Finding the share of Si replaced by Ge that gives ZrHfCo4Si4 (Cmmm) a chosen density

Calculations with WC, run in SIESTA, can tell us at which share of Si replaced by Ge the density of ZrHfCo4Si4 (Cmmm) comes to 8.181 g/cm³, within a tolerance of 0.070 g/cm³. It helps to keep in mind that the calculations cover just 0, 25, 50, 75 and 100 %, and nothing beyond these settings.

The first run, at 75 %, gives 8.885 g/cm³. That is too high, and a single run does not show which way to move, so a second run is made at 25 %. It gives 8.169 g/cm³. This result is within the tolerance, which brings the search to an end. Interpolated between the runs, the point of exactly 8.181 g/cm³ lies near 25.8 %.